An ionisation energy of 8.559 eV, within 0.090 eV, is sought among 12 films that contain germanium, calculating the candidates one by one with PBEsol in GPAW.

For each candidate the band gap is known from earlier calculations and appears in the following table.

```
candidate,crystal structure,film,band gap (eV)
LiGaGe(11-20),P6_3mc,4.2 Å,0.19
Si3Ge2Sn(11-20),P3m1,"8.0 Å, H-capped",1.05
GeSn(110),zinc blende,"6.5 Å, H-capped",0.92
SiGeO4(010),P2_1/c,6.5 Å,3.06
SiGeSn(11-20),P3m1,"4.2 Å, H-capped",1.85
SiGeN2O(100),P2_1,9.6 Å,2.83
SiGe2(100),C2/m,"5.9 Å, H-capped",1.42
AlGeP(11-20),P3m1,3.9 Å,1.09
MgGeO3(100),Pnma,5.1 Å,2.16
CdGeP2(110),I-42d,8.1 Å,0.84
Ge2TeS(11-20),R3m,10.0 Å,0.52
CdCu2GeSe4(100),I-42m,11.5 Å,0.76
```

Since earlier results for films that contain germanium mostly pair a larger band gap with a higher ionisation energy, the search is steered accordingly.

The search starts with SiGe2(100), which gives 4.563 eV.

This result is too low, so a crystal with a larger band gap is taken next: SiGeO4(010), with a band gap of 3.06 eV. It gives 8.518 eV.

This crystal is therefore the one sought, found after two runs.